Choosing from crystals of space group P3m1 on the basis of density

Which of 14 crystals of space group P3m1 has a density of 10.55 g/cm³, within 0.20 g/cm³? The density is calculated for one candidate at a time with r2SCAN-L in VASP. The following table gives the known mean atomic mass of every candidate.

```
candidate,mean atomic mass (u)
AgAuPd2Sn,127.28
Ga2Cu3Ag,72.99
HfMoSi2C4,47.33
AuPd2SnSb,130.06
MgHfN2,57.70
GaAuPd2Sn,119.65
HfTa2SiC4,77.06
VMoSi2C4,31.39
TaWSi2C4,58.63
In2Cu3Ag,88.02
Cd3TeS2,88.16
Al2Cu3Ag,58.75
B4PN3,14.53
GaIn4B3Sb8,95.97
```

For crystals of space group P3m1, earlier calculations indicate that the density is mostly higher where the mean atomic mass is higher. The selection of candidates follows this trend.

The search begins with VMoSi2C4, which gives 4.66 g/cm³. With the result below the target, AgAuPd2Sn follows, having a mean atomic mass of 127.28 u, which is higher. Its result is 10.89 g/cm³. A linear estimate from the last two results places the target near a mean atomic mass of 122.05 u. The closest remaining candidate is GaAuPd2Sn, at 119.65 u, which yields 10.54 g/cm³. This crystal meets the target within the tolerance and is the one sought, found after three runs.